Here's a search for the biaxial strain in the (001) plane at which AlN (rock salt) has a volume per atom of 8.450 Å³ (tolerance 0.010 Å³). All runs are MEAM, done in LAMMPS. We can only run at -3, -2, -1 and 0 %, which means the closest match among those is the best we can report.

The first run, at 0 %, gives 8.560 Å³. As the value is too high and stretching a crystal usually gives it more volume, the search shifts to −1 %. That run gave 8.454 Å³. That sits within the tolerance of the target, so no further runs are needed. Total: two runs.